The runs below search 10 crystals of two elements for one with a mean nearest-neighbour distance of 2.7827 Å, within 0.0300 Å. Candidates are taken in turn, and each is calculated with PET-OMat-S in UPET.

The known mean atomic masses of the candidates are given in the table that follows.

| candidate | structure | mean atomic mass (u) |
|---|---|---|
| TaC | P6_3mc | 96 |
| YTe | rock salt | 108 |
| Al3Mo2 | I4/mmm | 55 |
| TaPd3 | I4/mmm | 125 |
| CO2 | P3_121 | 15 |
| CoAs | Pnma | 67 |
| Sb3As | R-3m | 110 |
| In2Ni | I4/mcm | 96 |
| Co3Ag | P-6m2 | 71 |
| RhRu | R-3m | 102 |

In earlier results for crystals of two elements, a larger mean nearest-neighbour distance mostly appears together with a higher mean atomic mass, and the search used this relation to decide which candidates to calculate. Calculating TaC first yields a mean nearest-neighbour distance of 2.0854 Å. Since the value lies below the target, the search moves to a higher mean atomic mass and takes TaPd3 (125 u), which yields 2.7783 Å. This crystal is therefore the one the search was looking for, found after two runs.